## Locating the biaxial strain in the (100) plane at which Sr3HfTi2O9 (P4/mmm) attains a target volume per atom

At what biaxial strain in the (100) plane does Sr3HfTi2O9 (P4/mmm) attain a volume per atom of 12.523 Å³, to within 0.020 Å³? Calculations with PBEsol in VASP 6.6.1 are used to answer this. Within this study, a crystal can be evaluated at -1, -0.5, 0, +0.5 and +1 % only.

Starting at +0.5 %, one obtains 12.607 Å³.
The result up to this point is too high. Given that stretching a crystal usually gives it more volume, the setting 0 % is examined next. It gives 12.513 Å³.
This value satisfies the tolerance, and the search therefore ends.